**Finding a crystal with a required bulk modulus among crystals of two elements**

The task is to find, among 12 crystals of two elements, a crystal whose bulk modulus is 143 GPa, allowing a deviation of 8 GPa. We calculate the candidates one after another with SevenNet-0 in SevenNet.

Before we begin, it is helpful to see the mean nearest-neighbour distance of each candidate. The values in the table come from earlier calculations.

| candidate | mean nearest-neighbour distance (Å) |
|---|---|
| Zn3W (Cu3Au type) | 2.74 |
| SiC (zinc blende) | 1.90 |
| TiAl3 (Cu3Au type) | 2.81 |
| PbS (rock salt) | 3.01 |
| Nb2W3 (C2/m) | 2.73 |
| HfN (WC type) | 2.30 |
| CdO (rock salt) | 2.39 |
| Li3As (Fm-3m) | 2.65 |
| Ag2F (CdI2 type) | 2.51 |
| LiMg (CsCl type) | 2.97 |
| Co3Ru (Cmc2_1) | 2.48 |
| LaAs (NiAs type) | 3.11 |

To choose among the candidates, we can draw on earlier results for crystals of two elements. In these, crystals with a larger mean nearest-neighbour distance mostly have a lower bulk modulus.

We begin with HfN. Its bulk modulus comes out as 249 GPa.

We are above the target, so we look for a larger mean nearest-neighbour distance. The choice falls on Zn3W, with 2.74 Å, which gives 141 GPa.

Since the value lies within the tolerance, this is the crystal we set out to find. In total the search required two runs.